### Setting pressure to obtain a target mean nearest-neighbour distance for LaP (rock salt)

For LaP (rock salt), the pressure was sought at which the mean nearest-neighbour distance equalled 2.998 Å to within 0.005 Å. The runs used MACE-MPA-0 in MACE. Calculations could be carried out only at 0, 2, 4 and 8 GPa.

A first calculation was made at 0 GPa. The result was 3.029 Å. At this point the result was too high. It is known that pressure usually brings the atoms closer together. The search therefore moved to 4 GPa, which gave 2.976 Å. A linear estimate from the last two runs put the target at about 2.3 GPa, so the next run was made at the nearest available setting, 2 GPa. It gave 3.001 Å. With the result within the tolerance around the target of 2.998 Å, the search was complete after three runs.

All runs were recorded in the following table in the sequence in which they were made.

| pressure (GPa) | mean nearest-neighbour distance (Å) |
|---|---|
| 0 | 3.029 |
| 4 | 2.976 |
| 2 | 3.001 |